The task is to find the pressure that gives HfTiPb2O6 (P4/mmm) a lattice parameter c of 7.90 Å, to within 0.01 Å. The lattice parameter c is calculated with r2SCAN in VASP. Calculations can be run only at the settings 0, 3, 6 and 9 GPa.

We begin at 0 GPa. The result is 8.02 Å. The current value is too high. Since pressure usually shortens the lattice parameters, the setting should move accordingly. The next run uses 6 GPa. Its value is 7.94 Å. The last two runs define a straight line. It meets the target at roughly 9.0 GPa, so the next run is at 9 GPa. The value is 7.90 Å. The result falls within the tolerance around the target. The search is complete after three runs.